At which biaxial strain in the (001) plane does K2NaGaAs2 (Ibam) reach a mean nearest-neighbour distance of 2.833 Å, within 0.001 Å? This is answered with PBEsol calculations in VASP. Only the settings -3, -2, -1 and 0 % are available for calculation.

At 0 %, the first run yields 2.856 Å. The search has so far given a value that is too high. We used the fact that stretching a crystal usually moves its atoms apart to choose the next setting. That setting is -1 %. The result is 2.849 Å.

From a straight line through the last two results, the target lies at about -3.3 %. The next run is at -3 % and gives 2.833 Å. This is within the tolerance. The search is complete.